Search for a target maximum atomic spin moment among films with (010) faces

Using PBEsol in CP2K, I went through 8 films with (010) faces one at a time to find one with a maximum atomic spin moment of 1.060 μB, allowing 0.070 μB. Earlier calculations had given the density of states near the Fermi level for every candidate, listed below.

| candidate | crystal structure | film | DOS within 0.2 eV of the Fermi level (states/eV per atom) |
|---|---|---|---|
| VW2Si6(010) | Immm | 3.9 Å | 1.114 |
| Ti3CrCN3(010) | Cm | 4.5 Å | 0.528 |
| Hf2VCN2(010) | Imm2 | 6.6 Å | 0.295 |
| CrPbO4(010) | Cmmm | 6.7 Å | 0.423 |
| La2Ni2SiC3(010) | – | 9 Å, Si at the surface | 0.643 |
| NiCuRu(010) | Imm2 | 9.0 Å | 1.329 |
| Al3CoNiPt(010) | Amm2 | 6.2 Å | 0.535 |
| Ti2CrN3(010) | Immm | 8.3 Å | 0.345 |

Among films with (010) faces, earlier results showed density of states near the Fermi level and maximum atomic spin moment mostly moving in opposite directions: a higher density of states near the Fermi level usually meant a smaller maximum atomic spin moment. This guided the choice. I started with NiCuRu(010), which gave 0.760 μB. Since the value was too low, I went for VW2Si6(010), with a lower density of states near the Fermi level of 1.114 states/eV per atom. It came out at 1.097 μB. Since that was close enough to 1.060 μB, this crystal was the one sought.